Which of 15 crystals of three elements had a band gap of 8.234 eV, within 0.200 eV? We calculated one candidate after another with r2SCAN in GPAW 26.7.0. Structural relaxation had been done separately, with PBEsol.

Below is the mean atomic mass of each candidate, which was known before the search.

| candidate | mean atomic mass (u) |
|---|---|
| KMgF3 (cubic perovskite) | 24.1 |
| CaZrFe4 (F-43m) | 59.1 |
| Al5InP6 (P3m1) | 36.3 |
| CuAg3I4 (P-43m) | 111.8 |
| Cd2TeSe (R3m) | 107.8 |
| In3As2N (Imm2) | 84.7 |
| SiGeO4 (I4_1md) | 27.5 |
| Ga3Au2Pt (C2) | 133.0 |
| YAlN2 (P3m1) | 36.0 |
| HfTiO4 (I-4m2) | 48.4 |
| ZrSiO4 (Cmmm) | 30.6 |
| Pt2AsN3 (P2_1) | 84.5 |
| YAlO3 (P6_3/mmc) | 32.8 |
| Ca4As2O (I4/mmm) | 46.6 |
| Sc5InN6 (P2/m) | 35.3 |

In earlier results for crystals of three elements, the band gap was mostly smaller when the mean atomic mass was higher. The candidates were chosen with this in mind.

We started with SiGeO4, which gave 3.774 eV.

This was too low, so the next candidate had a lower mean atomic mass: KMgF3, at 24.1 u. It gave 8.286 eV.

With this result the crystal was identified, and the search was complete.